**Matching a prescribed volume per atom within a set of crystals that contain copper**

I want to find, among 9 crystals that contain copper, one with a volume per atom of 15.228 Å³, within 0.200 Å³. I compute the candidates one after another with PBEsol in Quantum ESPRESSO. The table lists the known mean atomic mass of each candidate.

| candidate | structure | mean atomic mass (u) |
|---|---|---|
| InCu | R-3m | 89.18 |
| TaAlCuAg | F-43m | 94.84 |
| Cu3IO | Pm-3m | 66.71 |
| Cu4SeSO2 | P2 | 49.65 |
| Li2CuSb | Heusler | 49.80 |
| InCuO2 | P3m1 | 52.59 |
| Ni2CuRu2 | C2/m | 76.61 |
| Al2Ni2Cu | I4/mmm | 46.98 |
| InCuSe2 | P-4m2 | 84.08 |

Among crystals that contain copper, a higher mean atomic mass has mostly gone with a larger volume per atom in earlier results. I let this guide my choice. Run 1: Ni2CuRu2, with a volume per atom of 11.857 Å³. The last value is too low. I continue with TaAlCuAg, whose mean atomic mass of 94.84 u is higher, and get 15.223 Å³. With this crystal the target is met, and I end the search after two runs.